Sought: the biaxial strain in the (010) plane at which GaB3P2N2 (Imm2) has a band gap of 1.33 eV, within 0.02 eV. Calculations with LDA in SIESTA. Of all settings, only -0.8, 0, +0.8 and +1.6 % can be used for runs.

Run 1 at 0 %: 1.03 eV.
The value is too low, and the direction is not yet known. A second run at −0.8 % gives 0.84 eV.
By a straight line through the last two runs, the target lies at about +1.26 %. Run at +1.6 %, the nearest available: 1.33 eV.
That matches 1.33 eV within tolerance, and the search stops here, after three runs.